**Search among crystals of space group R-3m for a crystal with the wanted maximum zone-centre phonon frequency without LO shift**

This search goes through 11 crystals of space group R-3m one at a time, calculating the maximum zone-centre phonon frequency without LO shift with SevenNet-l3i5 in SevenNet, until one reaches 515.81 cm⁻¹ within 20.00 cm⁻¹.

From earlier work, the bulk modulus of each candidate is as follows.

```
candidate	bulk modulus (GPa)
MgGeO2	185.59
Ta8C5	236.97
Y2Sc3N5	175.27
LiBiO2	74.83
MgPtO2	136.43
Cs4NbGaBr12	6.91
FeCoNi2	123.80
CoPtSi2Ge2	119.06
LaTaSe2O2	113.70
MnNiTe2	97.26
Zr2NO	226.17
```

Earlier results for crystals of space group R-3m show that those with a higher bulk modulus mostly have a higher maximum zone-centre phonon frequency without LO shift, which guides the choice here.

The first candidate is Zr2NO, and its maximum zone-centre phonon frequency without LO shift comes out as 556.24 cm⁻¹. As the result is above the target, the next candidate should have a lower bulk modulus. MgGeO2, at 185.59 GPa, comes out at 506.14 cm⁻¹. MgGeO2 gives 506.14 cm⁻¹, close enough to 515.81 cm⁻¹. Search closed after two runs.